This entry searches 12 crystals that contain boron for a formation energy of 0.417 eV/atom within 0.030 eV/atom. Each candidate is calculated in turn with PBE+D3(BJ) in GPAW.

The table lists the volume per atom of every candidate, taken from earlier calculations.

```
candidate   structure  volume per atom (Å³)
InB2As3         P-6m2                18.252
AlB3As4          Imm2                19.285
AlB5As6         P-6m2                19.068
InB2P3          P-6m2                16.008
InB3AsN3         Pmm2                18.349
B4PN3            R-3m                10.935
Al3B3As2N4       P3m1                12.638
B3SbN4           Pmm2                12.834
InB2Sb3         P-6m2                22.440
AlB3P2N2         P3m1                11.337
InB5P6           Amm2                16.836
B4PN3           P-6m2                10.621
```

Among crystals that contain boron, a larger volume per atom has mostly gone with a higher formation energy in earlier results. The choice of the next candidate relies on this, within crystals that contain boron only. The first candidate is AlB5As6, with a formation energy of 0.672 eV/atom. Above target, so a smaller volume per atom is needed. InB5P6, at 16.836 Å³, gives 0.288 eV/atom. Linear estimate: a volume per atom of about 17.586 Å³. The nearest remaining candidate, InB2As3 (18.252 Å³), gives 0.398 eV/atom. The value lies within the tolerance, so this crystal is the answer to the search.